# Screening crystals that contain platinum by Debye temperature

Among 13 crystals that contain platinum, we look for a Debye temperature of 208.2 K, within 8.0 K. Calculations with SevenNet-l3i5 in SevenNet test the candidates one after another. We already have the mean atomic mass for all candidates:

| candidate | mean atomic mass (u) |
|---|---|
| Cu2AgPt (R3m) | 107.51 |
| Pd2Pt2GeSn (Pmmm) | 132.39 |
| PtSn (CsCl type) | 156.90 |
| La9Pd2Pt4 (P1) | 149.56 |
| Al2Pt9Ge (P-3m1) | 156.86 |
| InCuAgPt (Pmmm) | 120.33 |
| NiPtRu2Si8 (R3m) | 56.72 |
| Pd3PtGe4 (Pm) | 100.61 |
| Mn3Ni7PdPt (Pmmm) | 73.10 |
| Au3Pt (Cu3Au type) | 196.50 |
| PtSi4 (Ccce) | 61.48 |
| PtSe (rock salt) | 137.03 |
| PtIrSi (half-Heusler) | 138.46 |

Among crystals that contain platinum, a higher mean atomic mass mostly goes with a lower Debye temperature. Earlier results show this. We use it to pick the next candidate.

The search begins with La9Pd2Pt4. It gives 90.3 K. This falls short. A lower mean atomic mass should help, so Pd3PtGe4 is tried. Its mean atomic mass is 100.61 u, its result 203.8 K. It meets the tolerance. This crystal is the answer, found after two runs.